The task was to find which of 9 crystals that contain lead had an effective hole mass of 0.61 mₑ, within 0.03 mₑ. The effective hole mass was calculated with optB88-vdW in SIESTA for one candidate at a time. All crystals had first been relaxed with PBEsol, and these structures were then used for the calculations.

The following table gives the minimum direct gap of the candidates, which had been calculated earlier.

<table>
<tr><th>candidate</th><th>minimum direct gap (eV)</th></tr>
<tr><td>ZrSn2Pb3O9 (P4mm)</td><td>2.4</td></tr>
<tr><td>ZrHf2Pb3O9 (P4mm)</td><td>2.7</td></tr>
<tr><td>ZrTi2Pb3O9 (P4mm)</td><td>2.1</td></tr>
<tr><td>Ca2ZrPbO6 (Fm-3m)</td><td>3.0</td></tr>
<tr><td>CaZr3Pb2O9 (P4mm)</td><td>3.2</td></tr>
<tr><td>ZrSn2PbO6 (Fm-3m)</td><td>1.9</td></tr>
<tr><td>CaTi3Pb2O9 (P4mm)</td><td>2.7</td></tr>
<tr><td>ScPb2SbO6 (P4/mmm)</td><td>2.2</td></tr>
<tr><td>Sr2ZrPbO6 (Fm-3m)</td><td>2.7</td></tr>
</table>

Earlier results for crystals that contain lead showed that those with a larger minimum direct gap mostly had a larger effective hole mass, and this was used to guide the choice of candidates.

I started with CaZr3Pb2O9, which gave 0.87 mₑ.

Because the result was too high, the search turned to a smaller minimum direct gap. Ca2ZrPbO6, with a minimum direct gap of 3.0 eV, gave 1.33 mₑ.

With Ca2ZrPbO6, the value moved away from the target instead of toward it. This showed that the minimum direct gap alone did not decide the result, and the search was continued. To bring the value down, a candidate with a smaller minimum direct gap was needed. The choice was ZrTi2Pb3O9, at 2.1 eV, and its result was 0.52 mₑ.

A straight line through the last two results put the target at a minimum direct gap of about 2.2 eV. Of the remaining candidates, ScPb2SbO6 came closest, with 2.2 eV, and it gave 0.62 mₑ.

This crystal was therefore the one sought, found after four runs.